### Determination of the strain along [11-20] under uniaxial stress yielding a specified minimum direct gap for Bi2Te2S (R-3m)

A minimum direct gap of 0.206 eV, within 0.004 eV, was sought for Bi2Te2S (R-3m) by varying the strain along [11-20] under uniaxial stress. All runs were performed with rVV10 in the unnamed plane-wave code. Only the values -3, -2, -1 and 0 % can be sampled in the calculations.

A first run was made at 0 % and gave 0.145 eV. Since the first run, at the outermost setting, gave too low a value, only one direction was left open. Accordingly, −1 % was examined next, and 0.181 eV was obtained.

A straight line through the last two runs reaches the target at about −1.7 %. The nearest available setting, −2 %, gave 0.206 eV. The target of 0.206 eV was thus met within the tolerance, and no further runs were made.